At which strain along [100] under uniaxial stress does the band gap of AlBN2 (Pmc2_1) reach 4.224 eV, within 0.020 eV? Calculations with LDA in CP2K answer this. Calculations can be run at 0, +1, +2 and +3 % only.

A first run at 0 % yields 4.105 eV. The result of the first run, made at an end of the range, is too low. Only settings on one side are left, and +2 % comes next, giving 4.349 eV.

The last two runs, joined by a straight line, put the target at about +1.0 %. The run at +1 %, nearest available, gives 4.229 eV. This meets the target within the tolerance. The search ends after three runs.